Target Young's modulus among crystals of space group Cm

This page records a search among 13 crystals of space group Cm for a Young's modulus of 66 GPa, within 8 GPa. Each candidate is calculated in turn with MACE-MPA-0 in MACE 0.3.16. Values of mean nearest-neighbour distance, known for each candidate from previous calculations, are summarised in the following table.

```
candidate       mean nearest-neighbour distance (Å)
Ga5InAs2N4                                     2.08
Ge2B12C                                        1.70
Al2Ga4Sb3P3                                    2.46
MoSi3C4                                        1.90
Ca5MgSe6                                       2.75
Zr2Hf4C3N3                                     2.27
HfTi2WO8                                       1.92
Al8In2As5P5                                    2.42
GdSc3O6                                        2.03
MgZnAl3InO8                                    1.93
Mg3Zn3Al3GaO12                                 1.94
Y2Al3GaN6                                      1.97
Ga2In4As5P                                     2.53
```

For crystals of space group Cm, earlier results indicate that the Young's modulus is mostly lower when the mean nearest-neighbour distance is larger. This trend was applied when selecting candidates.

The first candidate is HfTi2WO8, for which 116 GPa is obtained. The result is above the target. Ga5InAs2N4, whose mean nearest-neighbour distance is larger (2.08 Å), is calculated next, and 88 GPa is obtained. Following a straight line through the last two results, a mean nearest-neighbour distance of about 2.21 Å should fit. Zr2Hf4C3N3, with 2.27 Å, is the nearest remaining and gives 438 GPa. The result for Zr2Hf4C3N3 moved away from the target, against the rule of thumb, so the mean nearest-neighbour distance is not all that counts. The search is continued. Since the value is too high, a larger mean nearest-neighbour distance is looked for. Ca5MgSe6 (2.75 Å) is chosen and gives 16 GPa. Since the value is too low, a smaller mean nearest-neighbour distance is looked for. Ga2In4As5P (2.53 Å) is chosen and gives 65 GPa. The target of 66 GPa is met within the tolerance, so this crystal is the one that was looked for.